A target electronic permittivity among crystals that contain oxygen

For 13 crystals that contain oxygen, the electronic permittivity is calculated with PBE in VASP 6.6.1, candidate by candidate, until one reaches 2.98 within 0.10. For each candidate, the band gap is already known from earlier calculations:

| candidate | structure | band gap (eV) |
|---|---|---|
| LaTaO4 | I-4m2 | 2.293 |
| AlHO2 | Pmn2_1 | 5.687 |
| SiGeSn2O8 | Imm2 | 1.380 |
| MgO | zinc blende | 3.482 |
| Ca2MgMoO6 | I4/m | 2.369 |
| TiGeO3 | cubic perovskite | 1.991 |
| BaZr2PbO6 | Amm2 | 3.403 |
| Ba2CaTeO6 | I4/m | 3.080 |
| BaSrZrHfO6 | Pmmm | 3.401 |
| ScPO4 | I-4 | 5.138 |
| ZrSi2SnO8 | Immm | 2.194 |
| HfSi3O8 | P3 | 5.010 |
| Ti2CO6 | C222 | 3.101 |

In crystals that contain oxygen, the electronic permittivity is mostly lower when the band gap is larger, as earlier results show. The search uses this trend to pick candidates. The first candidate is SiGeSn2O8, with an electronic permittivity of 4.40. The result lies above the target. Next is Ca2MgMoO6, whose band gap of 2.369 eV is larger, and the calculation gives 4.97. The result for Ca2MgMoO6 moved away from the target, against the rule of thumb, so band gap is not all that counts. The search continues. To lower the result, the search moves to a larger band gap, choosing MgO (3.482 eV). Its result is 3.03. The value meets the target 2.98 within the tolerance, so this crystal is the result of the search.